# The biaxial strain in the (001) plane that gives SiS2 (Ibam) a chosen electronic permittivity

The electronic permittivity of SiS2 (Ibam) should come to 3.73, within 0.01. The biaxial strain in the (001) plane that achieves this is sought with r2SCAN+D4 in the unnamed code. At 0, +0.8, +1.6 and +2.4 % a run is possible, and at no other setting.

Starting at 0 % yields 3.87. Already at an end of the range, the first run gave a value that is too high. That leaves settings on one side only. Next is +0.8 %, which gives 3.80. Drawing a straight line through the last two results puts the target at about +1.60 %. The run at +1.6 %, the nearest setting, gives 3.73. Close enough to 3.73. The search stops after three runs.